For 10 crystals that contain cadmium, the effective electron mass is computed one by one with PBE using GPAW, until a value of 0.41 mₑ within 0.01 mₑ is found. The crystal structures were relaxed beforehand with PBEsol.

Values of the minimum direct gap are available for all candidates from earlier calculations. They are set out in the following table.

| candidate | minimum direct gap (eV) |
|---|---|
| MgCdH3F (Amm2) | 2.50 |
| ZnCd3HgS5 (Cm) | 0.85 |
| MgZn2CdS4 (Pm) | 2.05 |
| ZnIn4CdO8 (F-43m) | 1.21 |
| MgZn2CdO4 (P3m1) | 0.48 |
| Cd2SeS (Pm) | 0.81 |
| TiCd2SnO6 (R3) | 2.40 |
| Mg3CdSiSnO8 (R3m) | 1.96 |
| Cs2CdPbCl6 (P4/mmm) | 2.38 |
| CdHgSnSe2S2 (C2) | 0.88 |

For crystals that contain cadmium, a larger effective electron mass has mostly been found together with a larger minimum direct gap in earlier results, and candidates are chosen on this basis.

Starting with TiCd2SnO6, the result is 0.34 mₑ.

Since the result is too low, a larger minimum direct gap is required. The candidate MgCdH3F (2.50 eV) gives 0.41 mₑ.

The crystal looked for is thus identified, its result matching the target of 0.41 mₑ.